SiS2 (CdI2 type): finding the right share of Si replaced by Zr for a target lattice parameter a

Take SiS2 (CdI2 type). Which share of Si replaced by Zr gives it a lattice parameter a of 3.71 Å, to within 0.02 Å? We'll find out by running rVV10 in the unnamed code. The choices are 0, 25, 50, 75 and 100 %. Those are the only settings we can run.

At 75 %, the result is 3.64 Å. That's our starting point. The value is too low. To see which way it moves, we need a second run. At 50 % it's 3.54 Å.

The straight line through the last two results reaches the target near 92 %. So next is 100 %, the closest we have. That gives 3.70 Å. That is inside the tolerance. We end the search after three runs.